Pressure as a control parameter for the band gap of CaClF (P4/nmm)

The pressure at which the band gap of CaClF (P4/nmm) equals 8.69 eV within 0.02 eV is sought. Calculations are carried out with G0W0@PBEsol in VASP 6.6.1. The geometries are those obtained from an earlier relaxation with PBEsol. Only the settings 0, 2, 4 and 6 GPa are available for runs.

The initial setting is 0 GPa, for which the calculation gives 8.90 eV. The first run was made at the extreme setting of the range, and the value obtained there was too high. Only settings on one side remain, so 2 GPa is run next. It gives 8.79 eV.

A straight line through the last two runs reaches the target at about 3.8 GPa. The nearest available setting, 4 GPa, is used next and gives 8.68 eV. Since 8.68 eV, obtained at 4 GPa, is within the accepted tolerance, 4 GPa is taken as the result of the search.